Searching crystals of space group Cm for a target shear modulus

To identify which of 14 crystals of space group Cm has a shear modulus of 33 GPa within 1 GPa, we calculate the candidates one at a time with PET-OMat-S+D3(BJ) in UPET.

Earlier calculations report the volume per atom of all candidates, and the table below summarises these values.

```
candidate	volume per atom (Å³)
AlGaIn3Sb5	32.45
AlGa2In2AsP4	22.64
GaIn4AsP4	24.93
Al3B2SbAs4	20.04
ZrHfSn4Se4S8	23.22
Ga5InP6	21.04
MgPbBr2Cl2	28.52
Mo4TeSe7	20.38
In4BSb3As2	28.40
AlGa2SbP2	22.71
HfSn2Se5S	24.96
Sc2GaIn2N5	11.52
SbPN2Cl4	24.73
GeSnBi4Te8	32.50
```

We rely on earlier results for crystals of space group Cm, in which a larger volume per atom mostly accompanies a lower shear modulus, to select among the candidates.

We start with SbPN2Cl4, whose shear modulus comes out at 6 GPa. Since the result is too low, the next candidate has a smaller volume per atom. For Al3B2SbAs4 (20.04 Å³), we obtain 35 GPa. The straight line through the last two results meets the target at a volume per atom of about 20.36 Å³, so Mo4TeSe7, with 20.38 Å³, comes next. It gives 33 GPa. This crystal is the one sought, and the search ends.